We calculate the substitution energy of 10 tellurium-doped crystals with r2SCAN in GPAW, one candidate at a time, until one comes within 0.100 eV of 0.858 eV. Each candidate's change in volume per atom is known from previous calculations and is listed below.

| candidate | crystal structure | defect | change in volume (%) |
|---|---|---|---|
| Zn2PBr | P3m1 | Te-doped, cell of 36 atoms | 2.3 |
| TiSn3S8 | R-3m | Te-doped, cell of 24 atoms | 3.0 |
| Al3AsPN | P3m1 | Te-doped, cell of 24 atoms | 3.7 |
| PdSe2 | Pa-3 | Te-doped, cell of 24 atoms | 1.5 |
| AlCuSe2 | I-42d | Te-doped, cell of 32 atoms | 1.5 |
| SrLiSb | Pnma | Te-doped, cell of 24 atoms | -0.1 |
| MgHgSe2 | P6_3mc | Te-doped, cell of 32 atoms | 1.5 |
| CaF2 | fluorite | Te-doped, cell of 24 atoms | 5.3 |
| Ir2P | antifluorite | Te-doped, cell of 24 atoms | 3.4 |
| TlCl | Cmcm | Te-doped, cell of 24 atoms | 1.9 |

In earlier results for tellurium-doped crystals, the substitution energy was mostly higher where the change in volume per atom was larger. We use that to pick the next candidate.

Our first calculation is for Te-doped Al3AsPN, with a result of 1.772 eV. That is too high, so we move to a crystal with a smaller change in volume per atom: Te-doped TiSn3S8, at 3.0 %. It gives 0.842 eV. This crystal meets the target within the tolerance. The search took two runs in total.